Problem: at which share of P replaced by Sb does the volume per atom of AlInAsP (P3m1) reach 24.93 Å³, within 0.20 Å³? Calculations with PBE in the unnamed plane-wave code answer this. The set of settings for which results can be obtained is limited to 0, 33.3, 66.7 and 100 %.

Starting at 33.3 % gives 26.33 Å³. This is too high. One run does not show which way to go, so a second run is made at 0 %. It gives 24.86 Å³. The deviation from the target 24.93 Å³ is within the tolerance. The search ends here. By interpolation between the runs, 24.93 Å³ lies at about 1.6 %.